Goal: find, among 8 crystals that contain selenium, a crystal whose maximum lasting d-shell moment is 3.201 μB give or take 0.100 μB. Method: PBEsol+DMFT, code: w2dynamics 1.1.5 on the bands of Quantum ESPRESSO 7.5, one crystal per run. Keep in mind that the geometries were taken from an r2SCAN+rVV10 relaxation done beforehand. The DMFT results are for the paramagnetic state at 600 K. Before starting, it helps to have the maximum instantaneous d-shell moment of each candidate at hand. These values come from earlier calculations:

```
candidate  structure  max. instantaneous moment of a d shell (μB)
Ga2Fe2Se5      P-3m1                                        3.833
NiSe2           Pbca                                        1.080
VMnSn2Se8        P-1                                        3.487
V2TeSe2S        P3m1                                        2.025
NiSe2           Pa-3                                        1.080
Mo2Te2SeS       P3m1                                        1.766
MoSe2      CdI2 type                                        1.797
TiNbSe2S2      P-3m1                                        1.706
```

Earlier results for crystals that contain selenium show that those with a larger maximum instantaneous d-shell moment mostly have a larger maximum lasting d-shell moment. We use this to guide the choice among the candidates.

We begin with Mo2Te2SeS and obtain 0.092 μB. The result is below the target. We move to a larger maximum instantaneous d-shell moment and pick Ga2Fe2Se5 (3.833 μB), which gives 3.800 μB. Drawing a straight line through the last two points, we expect the target near a maximum instantaneous d-shell moment of 3.499 μB. So we take VMnSn2Se8 (3.487 μB) and get 3.269 μB. The result lies within the tolerance, so this crystal is the one we wanted.